# Which share of S replaced by Sb gives WS2 (R3m) the maximum gap near the Fermi level we want?

At which share of S replaced by Sb does the maximum gap near the Fermi level of WS2 (R3m) reach 1.368 eV, within 0.030 eV? We answer this with GFN1-xTB calculations in tblite. You can only run the calculation at the following settings: 0, 4.17, 7.14 and 12.5 %.

The calculation at 4.17 % comes out at 1.437 eV.
We are above the target. To find out which direction helps, we run at 7.14 % as well, which gives 1.368 eV.
We are within the tolerance now, so the search stops here after two runs.